## Crystals that contain zinc: looking for a chosen volume per atom

Here the task is to find, among 9 crystals that contain zinc, a crystal whose volume per atom is 23.02 Å³, with a tolerance of 0.80 Å³. Each candidate is calculated separately with PBE, running the unnamed code.

What I have to start with is the mean atomic mass of each candidate, listed below.

```
candidate,mean atomic mass (u)
Sr3ZnGa2 (P6/mmm),78
BaZn2H6 (Fm-3m),30
MgZn4O (P6/mmm),50
Zn2Si3N3 (P-3m1),32
ZrZnN (P-6m2),57
YZnC2N2 (C2/m),34
ZnBe3Te4 (P-4m2),75
Zn2CdTe3 (P4mm),104
ZnHg (WC type),133
```

Among crystals that contain zinc, a higher mean atomic mass has mostly gone with a larger volume per atom in earlier results, so I let that steer the search.

For YZnC2N2, the first candidate, I find 16.87 Å³. That is too low, so I turn to a crystal with a higher mean atomic mass: ZrZnN, at 57 u. It gives 21.62 Å³. A straight line through the last two results puts the target at a mean atomic mass of about 64 u. Of the crystals left, ZnBe3Te4 comes nearest, at 75 u, and it gives 24.31 Å³. This is where the search ends without a match. The rule and the results both point to a mean atomic mass between 57 u and 75 u, and no untried candidate has one there. The nearest result belongs to ZnBe3Te4, at 24.31 Å³.